Exercise: at which share of Se replaced by As does the distance to the site's neighbours of SnTeSe (sheet) reach 2.6785 Å, within 0.0003 Å? Calculations with PBEsol in GPAW 26.7.0 answer this. We may compute the crystal at 0, 8.33, 14.29 and 25 % and at no other setting.

We begin at 14.29 % and obtain 2.6792 Å.

Too high. A single run does not tell the direction, so we try 0 % as well and get 2.7383 Å.

Wrong direction. Going to 25 %, on the other side, gives 2.6775 Å.

Result: no setting found. The neighbours 14.29 % and 25 % bracket 2.6785 Å, both outside the tolerance, and 14.29 % comes closer, at 2.6792 Å. Interpolating linearly, 2.6785 Å would be reached at about 18.7 %.